One candidate at a time, the density of states near the Fermi level is calculated with PBE in GPAW 26.7.0 until one of 8 crystals of space group R-3c gives 0.46 states/eV per atom within 0.03 states/eV per atom. Candidates and their volume per atom from prior calculations:

<table>
<tr><th>candidate</th><th>volume per atom (Å³)</th></tr>
<tr><td>FeCO3</td><td>9.93</td></tr>
<tr><td>Ag2I3</td><td>33.08</td></tr>
<tr><td>KNaBr3</td><td>33.35</td></tr>
<tr><td>TlFeO3</td><td>11.39</td></tr>
<tr><td>ZnWO3</td><td>10.91</td></tr>
<tr><td>Fe2O3</td><td>8.89</td></tr>
<tr><td>KLiBr3</td><td>28.98</td></tr>
<tr><td>YTiO3</td><td>11.76</td></tr>
</table>

The choice of candidate relies on earlier results for crystals of space group R-3c, in which a larger volume per atom mostly came with a higher density of states near the Fermi level.

First run on Ag2I3: 1.14 states/eV per atom. A smaller volume per atom should lower the result. Candidate TlFeO3 (11.39 Å³) gives 0.48 states/eV per atom. The target was 0.46 states/eV per atom, and this crystal meets it. Search stopped after two runs.